The aim is to find, among 13 films with (100) faces, one with an ionisation energy of 6.96 eV ± 0.10 eV. Candidates are calculated one by one with PBE+D4 in CP2K. Relaxation of the structures was done earlier with PBEsol, not with the method used here. The band gap of each candidate is known from earlier calculations:

| candidate | crystal structure | film | band gap (eV) |
|---|---|---|---|
| GaIn2As2N(100) | Imm2 | 3.8 Å | 1.6 |
| Cd3Hg2Te5(100) | I-4m2 | 9.2 Å | 1.2 |
| In3AsP2(100) | I-4m2 | 8.4 Å | 1.1 |
| CsSrBr3(100) | Pnma | 12.6 Å | 4.1 |
| Sr4Sb2O(100) | I4/mmm | 9.9 Å | 0.4 |
| CsAg3S2(100) | C2/m | 21.9 Å | 0.5 |
| In5Sb2As3(100) | I-4m2 | 8.9 Å | 0.7 |
| AlGa4As5(100) | I-4 | 9.0 Å | 0.8 |
| Ca4P2O(100) | I4/mmm | 8.9 Å | 0.9 |
| Al5As3P2(100) | Imm2 | 4.0 Å | 2.1 |
| Ga2O3(100) | C2/m | 17.9 Å | 2.2 |
| Ga3In3As5P(100) | – | 12 Å, P at the surface | 1.0 |
| Ga3In3SbAs5(100) | – | 12 Å, Sb at the surface | 1.0 |

Earlier data on films with (100) faces show a trend. A larger band gap mostly comes with a higher ionisation energy.

A first calculation on Ga3In3SbAs5(100) gives 4.85 eV. To bring the value up, a crystal with a larger band gap is chosen. This is Ga2O3(100) (2.2 eV), which gives 7.02 eV. This crystal is the one that was looked for.